Calculations with r2SCAN+D3(BJ) in VASP are used to find out at which biaxial strain in the (110) plane the mean nearest-neighbour distance of InSb (zinc blende) equals 2.8130 Å, within 0.0030 Å. Only the following settings are available for runs: -1, 0, +1 and +2 %.

The run at +1 % comes first and gives 2.8315 Å.
Here stretching a crystal usually moves its atoms apart. With the value so far too high, that places the next run at 0 %, and the result there is 2.8234 Å.
A straight line through the last two runs reaches the target at about -1.3 %. The nearest available setting is -1 %, which gives 2.8064 Å.
Between -1 % and 0 %, which are adjacent settings, the result crosses the target of 2.8130 Å. Neither of them is within the tolerance, however. Of the two, -1 % comes closest with 2.8064 Å. Drawing a straight line between the two results, we would expect the target at about -0.6 %.